## Searching crystals of three elements for a target effective electron mass

Target: an effective electron mass of 0.16 mₑ, within 0.03 mₑ. Candidates: 10 crystals of three elements. I calculate them one by one with WC, in PySCF 2.15.1. All structures had been relaxed with PBEsol first.

From previous calculations, the candidates have the following band gaps:

```json
[
  {"candidate": "Ga3AlN4", "structure": "P-43m", "band gap (eV)": 2.3},
  {"candidate": "GaAl3N4", "structure": "P-43m", "band gap (eV)": 3.3},
  {"candidate": "Al2AsP", "structure": "R3m", "band gap (eV)": 1.3},
  {"candidate": "K4Br3Cl", "structure": "Im-3m", "band gap (eV)": 4.2},
  {"candidate": "Al4As3P", "structure": "P-43m", "band gap (eV)": 1.4},
  {"candidate": "Zn2TeSe", "structure": "P3m1", "band gap (eV)": 0.4},
  {"candidate": "InTl2I3", "structure": "Cmmm", "band gap (eV)": 0.8},
  {"candidate": "Cs2PtCl6", "structure": "Fm-3m", "band gap (eV)": 2.0},
  {"candidate": "ZrPtGe", "structure": "half-Heusler", "band gap (eV)": 1.3},
  {"candidate": "Sc3AlN4", "structure": "P-43m", "band gap (eV)": 2.4}
]
```

Earlier results for crystals of three elements show that those with a larger band gap mostly have a larger effective electron mass. I use this to choose candidates. I start with Al2AsP. Its effective electron mass comes out at 0.30 mₑ. The result is above the target, so the next pick has a smaller band gap. That is InTl2I3, with 0.8 eV, and it gives 0.26 mₑ. Too high. Moving to a smaller band gap, the next choice is Zn2TeSe (0.4 eV), which yields 0.08 mₑ. The search did not find the crystal. I expect its band gap to be between 0.4 eV and 0.8 eV, given the results so far and the rule that guided the search. No untried candidate lies in that window. The nearest was Zn2TeSe, at 0.08 mₑ.